The density of states near the Fermi level of crystals that contain antimony and the search for a target value

Here 12 crystals that contain antimony are screened for a density of states near the Fermi level of 0.665 states/eV per atom, within 0.020 states/eV per atom. The density of states near the Fermi level of each candidate is computed separately with PBEsol+D3(BJ) in GPAW. The crystal structures had been relaxed with r2SCAN before these calculations.

The mean atomic mass of each candidate is already known and listed below.

| candidate | mean atomic mass (u) |
|---|---|
| InAuSb2 (P3m1) | 139 |
| AuSn2Sb2 (C222) | 136 |
| BiSbSe3 (Immm) | 114 |
| GaInSbP (P3m1) | 84 |
| AlIn2SbN2 (P3m1) | 68 |
| SrCuSb (P6_3/mmc) | 91 |
| SrCd2Sb2 (P-3m1) | 111 |
| BiSbTe3 (Immm) | 143 |
| SrCu2Sb2 (P4/nmm) | 92 |
| SrZn2Sb2 (P-3m1) | 92 |
| In2SbAs (R3m) | 107 |
| AlIn2SbP2 (P3m1) | 73 |

Within crystals that contain antimony, earlier results show a trend. Those whose mean atomic mass is higher mostly have a density of states near the Fermi level that is higher. This trend guides which candidate is taken next. The first calculation is for In2SbAs. It yields a density of states near the Fermi level of 0.042 states/eV per atom. Since the result is too low, BiSbTe3 is chosen next for its higher mean atomic mass of 143 u. It yields 0.660 states/eV per atom. This crystal is therefore the one that was sought.